**Finding the pressure that gives SrSc2SnO6 (R32) a target lattice parameter c**

For SrSc2SnO6 (R32), we search for the pressure that gives a lattice parameter c of 13.709 Å within 0.030 Å, using PET-MAD-S 1.6 in UPET 0.3.1. Runs exist only at the following settings: 0, 4, 8 and 12 GPa.

The search begins at 4 GPa, which gives 13.891 Å. Because the value is too high and pressure usually shortens the lattice parameters, the search chooses 8 GPa next. That run returns 13.700 Å. This lies within the tolerance, so the search stops.